Screening single layers that contain selenium for a target effective hole mass

In this section, 13 single layers that contain selenium were searched for one with an effective hole mass of 0.380 mₑ to within 0.010 mₑ. The runs were made one after another with PBE+D3(BJ) in GPAW 26.7.0. The band gap of each candidate was known from earlier calculations and is listed in the following table.

```
candidate      band gap (eV)
Mo2SeS3                1.687
W2MoSe2S4              1.734
AgSbP2Se6              1.314
Mo2Se3S                1.553
Sc2BiSbTe2Se4          1.332
Sn4TeSe4S3             0.695
Bi2SeS2                1.001
GeSn3Se4S4             0.575
InSbSe3                0.737
W2Se3S                 1.665
GeSn3Se8               0.418
Zr2Hf2Se3S5            0.619
Sn2SeS3                1.090
```

The selection was guided by earlier results for single layers that contain selenium, in which the effective hole mass was mostly larger where the band gap was larger.

A first calculation, for AgSbP2Se6, gave an effective hole mass of 0.899 mₑ. As the value was above the target, GeSn3Se8 was calculated next, having a smaller band gap, 0.418 eV. It gave 0.342 mₑ. A straight line through the last two results put the target at a band gap of about 0.479 eV. Of the candidates left, GeSn3Se4S4 came nearest, at 0.575 eV, and it gave 0.361 mₑ. A straight line through the two most recent results met the target at a band gap of about 0.732 eV. Since InSbSe3 came nearest with 0.737 eV, it was taken next and gave 0.380 mₑ. The crystal examined last was accordingly the one being looked for.